**Which biaxial strain in the (001) plane gives Cd4TeSe2S (Pm) the wanted mean nearest-neighbour distance**

This entry records a search over biaxial strain in the (001) plane for Cd4TeSe2S (Pm). The target is a mean nearest-neighbour distance of 2.6069 Å, within 0.0020 Å, and each run is a Stillinger-Weber calculation in LAMMPS. The available runs cover -2, -1, 0, +1 and +2 % and nothing in between.

Starting at 0 %, I obtain 2.5960 Å. With the value too low, I used what is known from physics: stretching a crystal usually moves its atoms apart. That pointed me to +2 %, and the run gave 2.6151 Å. By a linear estimate from the last two runs, the target lies near +1.1 %. I run the closest available setting, +1 %, and get 2.6063 Å. This result meets the target within the tolerance, and three runs were enough.

I list the runs below in the same order as I carried them out.

| strain (%) | mean nearest-neighbour distance (Å) |
|---|---|
| 0 | 2.5960 |
| 2 | 2.6151 |
| 1 | 2.6063 |